Which biaxial strain in the (0001) plane gives AlAgTe2 (P-3m1) a Fermi velocity of 5.57 ×10⁵ m/s, within 0.08 ×10⁵ m/s? We address this with PBEsol calculations in SIESTA. Calculations are available only at -1.5, 0, +1.5 and +3 %.

At +1.5 %, the first calculation yields 4.43 ×10⁵ m/s.

This is below the target. We probe a second setting, +3 %, to find the trend. The result is 3.87 ×10⁵ m/s.

A linear estimate from the last two runs points to about −1.6 %. We run the closest available setting, −1.5 %. This yields 5.54 ×10⁵ m/s.

This agrees with the target within the tolerance, and the search ends.